## Search among crystals of space group P3m1 for a crystal with the wanted maximum zone-centre phonon frequency without LO shift

Which of 13 crystals of space group P3m1 has a maximum zone-centre phonon frequency without LO shift of 561.5 cm⁻¹, within 20.0 cm⁻¹? We calculate the maximum zone-centre phonon frequency without LO shift for one candidate at a time with PET-OMAD-S in UPET.

The following table lists the bulk modulus for each candidate, taken from earlier calculations.

```
candidate,bulk modulus (GPa)
Zn3Hg3TeS5,60.39
Cd2Hg2SeS3,56.35
ZrMoN2,281.37
Al5GaPN5,162.31
Zn3Cd3Se5S,57.12
ZnCd3Te4,41.64
Li2Ga2InAs,46.87
Zn3Be3Se5S,71.02
CaGaGeH,53.95
ScIn2N3,134.78
In2AuP3,74.50
Zn3BeS4,79.18
Ga2PN,108.48
```

The choice follows a trend in earlier results for crystals of space group P3m1: where the bulk modulus is higher, the maximum zone-centre phonon frequency without LO shift is mostly higher as well. First, we calculate Zn3Be3Se5S and obtain 541.0 cm⁻¹. This is too low, so the next candidate has a higher bulk modulus: In2AuP3, at 74.50 GPa. It gives 313.6 cm⁻¹. The result for In2AuP3 increases the distance to the target, against expectation from its bulk modulus. The search proceeds with other candidates. Since the value is too low, the next choice is ScIn2N3, with a higher bulk modulus of 134.78 GPa. The calculation returns 605.7 cm⁻¹. A straight line through the last two results puts the target at a bulk modulus of about 125.66 GPa. Of the remaining candidates, Ga2PN comes nearest (108.48 GPa) and gives 549.9 cm⁻¹. With this result, the crystal matches the target, and the search finishes.